This search looked among 10 crystals of two elements for one with a minimum direct gap of 6.5 eV, within 0.2 eV. Candidates were calculated one after another using LDA in the unnamed plane-wave code. The volume per atom of each candidate was known from earlier calculations and is listed below.

| candidate | structure | volume per atom (Å³) |
|---|---|---|
| BeS | zinc blende | 13.79 |
| SiO2 | P3_221 | 12.22 |
| GaAs | zinc blende | 21.99 |
| TlBr | CsCl type | 28.30 |
| SiC | P6_3mc | 10.14 |
| CdTe | zinc blende | 32.91 |
| BP | zinc blende | 11.32 |
| ZnS | wurtzite | 18.59 |
| Al2O3 | corundum | 8.32 |
| MgSe | rock salt | 19.59 |

The choice of the next candidate was guided by earlier results for crystals of two elements: in these, a larger volume per atom was mostly found together with a smaller minimum direct gap.

First, GaAs was calculated, giving 0.5 eV. Being too low, this pointed to a crystal with a smaller volume per atom. The choice was Al2O3, with 8.32 Å³, and it gave 6.4 eV. With this, the crystal matching 6.5 eV had been found, after two runs.